The aim is to find the strain along [001] under uniaxial stress at which the uniaxial stress of Pb2TeS (C2/m) reaches -1.21 GPa, to within 0.10 GPa. The uniaxial stress is calculated with PET-OMat-S in UPET 0.3.1. Calculations are available only at the following settings: -3, -1.5, +1.5 and +3 %.

The first run, at +1.5 %, gives 0.65 GPa.

It is known that more stretching needs more tensile stress. With the current value too high, the next run therefore uses -3 % and returns -1.27 GPa.

That is close enough to -1.21 GPa, and no further runs are made. In total two runs were needed.